Calculations with PBEsol in ABINIT are used to find a share of S replaced by Se for MgS (rock salt). At that setting, the density should equal 3.68 g/cm³ within 0.07 g/cm³. Calculations are available only at the following settings: 0, 62.5, 75 and 100 %.

A first calculation at 0 % yields 2.69 g/cm³. The value from the first run is too low. That run used the outermost setting, so nothing lies further in that direction. We therefore turn to 75 %, and obtain 3.89 g/cm³. A straight line through the last two runs reaches the target at about 62 %. The nearest available setting is 62.5 %. It gives 3.71 g/cm³. This is within the tolerance. No further run is needed.

The runs described so far are gathered in the table below, in their original order.

| share replaced (%) | density (g/cm³) |
|---|---|
| 0 | 2.69 |
| 75 | 3.89 |
| 62.5 | 3.71 |